The task was to find which of 8 crystals of space group Pm-3m had a maximum zone-centre phonon frequency without LO shift of 372.87 cm⁻¹, within 10.00 cm⁻¹. The maximum zone-centre phonon frequency without LO shift was calculated with BEEF-vdW in VASP 6.6.1 for one candidate at a time.

The following table gives the bulk modulus of the candidates, which had been calculated earlier.

| candidate | bulk modulus (GPa) |
|---|---|
| Ti4C3N | 257 |
| MgHf3N4 | 244 |
| Y3AlO | 85 |
| Hf3CdN4 | 233 |
| Sr3InO | 36 |
| Y3GaO | 84 |
| Y3ScO | 67 |
| Y3InO | 81 |

For crystals of space group Pm-3m, earlier results had shown that a higher bulk modulus mostly went with a higher maximum zone-centre phonon frequency without LO shift. The next candidate was chosen with this in mind.

1. For the first candidate, Hf3CdN4, the maximum zone-centre phonon frequency without LO shift was 551.43 cm⁻¹.
2. The value was too high. The next candidate therefore had a lower bulk modulus: Y3AlO, with 85 GPa, which gave 405.34 cm⁻¹.
3. The last two results, joined by a straight line, pointed to a bulk modulus of about 52 GPa. The next candidate was therefore Y3ScO, with 67 GPa, and it gave 302.01 cm⁻¹.
4. A linear estimate from the last two results placed the target at a bulk modulus of about 79 GPa. The nearest candidate left was Y3InO (81 GPa), which gave 372.15 cm⁻¹.

This identified the crystal that had been sought, so no more candidates were checked.